At what share of In replaced by Sc does the lattice parameter c of In2O3 (Pbcn) come to 5.61 Å, within 0.01 Å? To answer this, we carried out SCAN calculations with VASP. Runs could be performed only at 0, 25, 50, 75 and 100 %.

The search begins at 50 %, with a result of 5.54 Å. This falls short of the target. A second run, at 100 %, is needed to see which way the value moves, and it gives 5.48 Å. Since the last step went the wrong way, the next setting is 0 %, on the opposite side, giving 5.61 Å. That result lies within the tolerance, so the search stops after three runs.